We want the minimum direct gap of Ba2TlPCl2 (P-6m2) to come to 0.46 eV, give or take 0.01 eV, and we look for the biaxial strain in the (0001) plane that does this. Each run is a PBEsol calculation in PySCF. Keep in mind that the structures were not relaxed with the same method: the relaxation was done with r2SCAN. Our choice is restricted to 0, +1.5, +3 and +4.5 %, because these are the only settings at which a run can be done.

The starting run at 0 % comes out at 0.64 eV.

The first run used a setting at one end of the range, and its value came out too high. That leaves only settings on one side, so the next run uses +1.5 %, which gives 0.55 eV.

A linear estimate from the last two runs puts the target near +3.0 %. We run at +3 %, the closest available setting, and get 0.46 eV.

This is close enough to 0.46 eV, so the search is complete after three runs.